## Target lattice parameter a of SnAs (rock salt): determination of the pressure

Target: a lattice parameter a of 5.6356 Å for SnAs (rock salt), within 0.0050 Å, set by pressure. Runs use PET-OMAD-S in UPET. Calculations are available only at 0, 1, 2, 3 and 4 GPa.

First run: 0 GPa, with 5.7106 Å. Because pressure usually shortens the lattice parameters, a value that is too high calls for a move to 2 GPa. That setting gives 5.6590 Å. A linear estimate from the last two runs puts the target near 2.9 GPa. The closest setting available is 3 GPa, which gives 5.6354 Å. This meets the target within the tolerance, and no further runs are needed.